This protocol describes a search through 10 crystals of four elements for a minimum direct gap of 0.77 eV, within 0.03 eV. The candidates are calculated one by one with VASP at the rev-vdW-DF2 level.

Previous calculations provide the mean nearest-neighbour distance of all candidates, and we summarise them in the table that follows.

```
candidate           mean nearest-neighbour distance (Å)
AlGa2BN4 (P-42m)                                  1.749
SiPbSbP (R3m)                                     2.451
SiSn3Se4S4 (P-3m1)                                2.601
YbGePCl (R3m)                                     2.608
SnPb4Te4S (R3m)                                   3.157
Ag2PbSbI (P3m1)                                   2.874
ZrSn2Se4S2 (P3m1)                                 2.679
GeBiSbTe4 (Pm)                                    3.004
W2Mo2TeSe7 (P3m1)                                 2.561
WMoTe3Se (P-3m1)                                  2.675
```

Previous results for crystals of four elements suggest a rule we can use here: a larger mean nearest-neighbour distance mostly comes with a smaller minimum direct gap. We pick candidates accordingly. For W2Mo2TeSe7, the first candidate, the minimum direct gap is 0.88 eV. That is too high, so a crystal with a larger mean nearest-neighbour distance is next: YbGePCl, with a mean nearest-neighbour distance of 2.608 Å. It gives 1.33 eV. Contrary to the rule of thumb, YbGePCl took us further from the target. The mean nearest-neighbour distance evidently does not decide everything, and the search goes on. Since we are above the target, we move to a larger mean nearest-neighbour distance. Ag2PbSbI, at 2.874 Å, gives 0.59 eV. A straight line through the last two results puts the target at a mean nearest-neighbour distance of about 2.809 Å. Of the remaining candidates, ZrSn2Se4S2 (2.679 Å) comes nearest. It gives 0.77 eV. The search is complete: this is the crystal we were after, found after four runs.